We look for the biaxial strain in the (001) plane that brings the density of InCuAu (Cmcm) to 11.946 g/cm³, to within 0.020 g/cm³, with PBE calculations run in SIESTA. Runs can be done only at -2, -1, 0, +1 and +2 %.

The first run, at +1 %, gives 11.614 g/cm³.

The current result is too low. Because stretching a crystal usually lowers its density, the step goes to -1 %. It gives 11.848 g/cm³.

The linear estimate from the last two runs is about -1.8 %, so the next run is at -2 %, the closest available setting: 11.950 g/cm³.

The result is close enough to 11.946 g/cm³, and the search ends here.